## Biaxial strain in the (0001) plane required for a given density of ScIn3O6 (R3)

At what biaxial strain in the (0001) plane does ScIn3O6 (R3) have a density of 6.491 g/cm³, within 0.007 g/cm³? Calculations with PBEsol in VASP 6.6.1 answer this. Of all possible settings, only -2.25, -1.5, -0.75 and 0 % are covered by calculations.

The first run, at 0 %, gives 6.449 g/cm³.

So far the result is too low, and stretching a crystal usually lowers its density. The search therefore moves to -0.75 %, which gives 6.494 g/cm³. That result meets the target of 6.491 g/cm³ within the tolerance, so no further runs are needed.